**Finding the strain along [11-20] under uniaxial stress that gives ZnS (R3m) its wanted band gap**

At which strain along [11-20] under uniaxial stress does the band gap of ZnS (R3m) reach 2.008 eV, within 0.007 eV? Calculations with PBEsol in the unnamed code answer this. The available runs use 0, +1.2, +2.4 and +3.6 %, and nothing lies in between.

Starting at 0 %, we find 2.140 eV. The search starts at the end of the available range, but the value there is too high. As a result, every remaining candidate lies on one side, and +2.4 % comes next. It yields 2.053 eV. A linear estimate from the last two runs puts the target near +3.6 %. We run the nearest available setting, +3.6 %, and obtain 2.010 eV. With this value inside the tolerance, no further run is needed.